Which of 14 crystals that contain silicon has an effective electron mass of 0.12 mₑ, within 0.03 mₑ? The effective electron mass is calculated for one candidate at a time, with PBEsol in GPAW 26.7.0. The table lists the band gap of each candidate, taken from earlier calculations.

```
candidate,band gap (eV)
Si3CO8 (P3m1),5.102
Hf3Si2Ge2SnO16 (C2),3.127
Ag2SiTe3 (Cmc2_1),0.451
MgCuAgSiSe4 (I-4),0.650
LaLuSi2O7 (C2),4.668
SiCO4 (C222_1),6.398
Si4GeSn (C222_1),0.321
ZnAl2SiN4 (Pm),2.394
TiSi2N4 (R3m),1.585
Si2Bi3PO14 (P1),0.583
ScTaSi2O8 (I-4m2),3.642
SiSn3Se4S4 (P1),1.543
Si6GeSnO16 (C2/m),3.419
Mg2Cd2SiGeO8 (Imm2),1.717
```

Earlier results indicate that, for crystals that contain silicon, the effective electron mass is mostly larger where the band gap is larger. The choice of candidates follows this pattern.

The search begins with LaLuSi2O7. Its effective electron mass is 0.51 mₑ.

This is too high, so a crystal with a smaller band gap is tried next: Hf3Si2Ge2SnO16, whose band gap is 3.127 eV. It gives 0.51 mₑ.

Too high. A smaller band gap should help, so SiSn3Se4S4 (1.543 eV) comes next and yields 0.28 mₑ.

A linear estimate from the last two results places the target near a band gap of 0.441 eV. The closest remaining candidate is Ag2SiTe3 (0.451 eV), which yields 0.07 mₑ.

Next comes MgCuAgSiSe4, whose band gap of 0.650 eV is closest to the linear estimate of 0.711 eV. Its result is 0.11 mₑ.

This is the crystal that was sought, and no further candidates need to be checked.